### Finding the strain along [0001] under uniaxial stress that gives ZrMoC2 (R-3m) a chosen density

The aim is to find the strain along [0001] under uniaxial stress at which ZrMoC2 (R-3m) has a density of 8.03 g/cm³, within 0.01 g/cm³. The runs use LDA in VASP 6.6.1. Runs can be made at -3.6, -2.4, -1.2 and 0 % only.

A first calculation at 0 % yields 7.90 g/cm³. The last result was too low. In general, stretching a crystal usually lowers its density. This led to -2.4 % as the next setting, with a result of 7.99 g/cm³.

By a linear estimate, the target lies at about -3.5 %. The run is made at -3.6 %, the nearest possible setting. It yields 8.03 g/cm³. This is close enough to the target. The search took three runs in all.